**Strain along [001] under uniaxial stress as a handle on the minimum direct gap of Cd2WMoO8 (P2)**

We look for the strain along [001] under uniaxial stress that gives Cd2WMoO8 (P2) a minimum direct gap of 2.56 eV, within 0.01 eV, using PBEsol calculations in Quantum ESPRESSO. Runs can only be set up at the following settings: -2.4, -1.2, 0, +1.2 and +2.4 %.

A first calculation at +2.4 % yields 2.50 eV.

Since the starting setting was an extreme one and its result came out too low, the search can only move in one direction. Trying 0 % gives 2.56 eV. With this, the result is within the tolerance and we stop after two runs.